We want to know at which biaxial strain in the (001) plane the Young's modulus of HfSiC2 (P-4m2) comes to 125 GPa, allowing 2 GPa either way. PBEsol calculations in Quantum ESPRESSO 7.5 will tell us. The settings you can choose from are -1, 0, +1 and +2 %, and nothing in between can be run.

The calculation at 0 % comes out at 104 GPa. Too low so far. Since one run says nothing about the direction, we add a run at +1 %. It gives 117 GPa. Drawing a straight line through the last two results, we expect the target at about +1.6 %. We run at the closest available setting, +2 %, and get 125 GPa. That is close enough to the target of 125 GPa, and we stop after three runs.